The aim was to find, among 12 films with (10-10) faces that contain selenium, a crystal with an ionisation energy of 5.52 eV within 0.03 eV. Calculations used PBE in Quantum ESPRESSO 7.5, one candidate after another.

For each candidate, the band gap is known from earlier calculations, as shown in the following table.

| candidate | crystal structure | film | band gap (eV) |
|---|---|---|---|
| Pb4SeS3(10-10) | R-3m | 3.7 Å | 1.01 |
| ZnSe(10-10) | wurtzite | 3.5 Å | 2.22 |
| Mg3Cd3Te2SeS3(10-10) | P31m | 6.5 Å | 2.11 |
| Cd3Te2Se(10-10) | – | 12 Å, Se at the surface | 1.07 |
| Pb6SeS5(10-10) | P-3m1 | 7.4 Å | 1.00 |
| Cd2TeSe(10-10) | – | 8 Å, Te at the surface | 0.98 |
| Zn3Se2S(10-10) | P6_3mc | 10.3 Å | 1.72 |
| Zn4SeS3(10-10) | – | 13 Å, Se at the surface | 1.73 |
| CdSe(10-10) | – | 8 Å, Se at the surface | 1.32 |
| AlInSe3(10-10) | R32 | 7.8 Å | 1.03 |
| Cd2SeS(10-10) | – | 8 Å, S at the surface | 1.47 |
| Zn3Se2O(10-10) | – | 10 Å, O at the surface | 0.92 |

We guided the choice by a trend seen in earlier results for films with (10-10) faces that contain selenium. Those with a larger band gap mostly show a higher ionisation energy.

1. For Zn4SeS3(10-10), the first candidate, the ionisation energy is 5.56 eV.
2. The value is too high. The next candidate, Zn3Se2S(10-10), has a smaller band gap of 1.72 eV and gives 5.68 eV.
3. For Zn3Se2S(10-10), the value went the wrong way. The band gap alone does not decide the result. To lower the result, we chose Cd2SeS(10-10), whose band gap is smaller (1.47 eV). This gives 5.95 eV.
4. The result for Cd2SeS(10-10) runs against the expected trend. So the band gap does not fully determine the outcome. To lower the result, we chose Cd2TeSe(10-10), whose band gap is smaller (0.98 eV). This gives 5.08 eV.
5. A straight line through the last two results puts the target at a band gap of about 1.23 eV. Of the remaining candidates, CdSe(10-10) comes nearest (1.32 eV). It gives 5.69 eV.
6. To lower the result, we chose Cd3Te2Se(10-10), whose band gap is smaller (1.07 eV). This gives 5.51 eV.

Cd3Te2Se(10-10) meets the target with 5.51 eV, after six runs.